Setting the biaxial strain in the (0001) plane to reach a chosen volume per atom in AlInO3 (R-3c)

At which biaxial strain in the (0001) plane does the volume per atom of AlInO3 (R-3c) come to 10.314 Å³? We accept results within 0.030 Å³. The calculations use MACE-MPA-0 in MACE. The runs are limited to -1, 0, +1 and +2 %.

We start at 0 %. The result is 10.255 Å³. The value so far is too low. We know that stretching a crystal usually gives it more volume. So the next run used +1 %. It gave 10.399 Å³. The settings 0 % and +1 % are neighbours. The target of 10.314 Å³ lies between their results. Neither result is within the tolerance. The closest one is 0 %, with 10.255 Å³. A straight line between the two results reaches the target at about +0.4 %.